Finding the biaxial strain in the (001) plane that gives CuAgS (Cmcm) a chosen mean nearest-neighbour distance

At which biaxial strain in the (001) plane does the mean nearest-neighbour distance of CuAgS (Cmcm) reach 2.352 Å within 0.003 Å? Determined by calculations with PET-OMat-S in UPET. Only the settings -1.5, 0, +1.5 and +3 % are available for runs.

At +3 % the value is 2.358 Å. As stretching a crystal usually moves its atoms apart, a value that is too high points to +1.5 %. That run gives 2.344 Å. Between +1.5 % and +3 % the result passes 2.352 Å, but neither setting is close enough. Best available: +3 %, 2.358 Å. Estimated crossing by linear interpolation: about +2.4 %.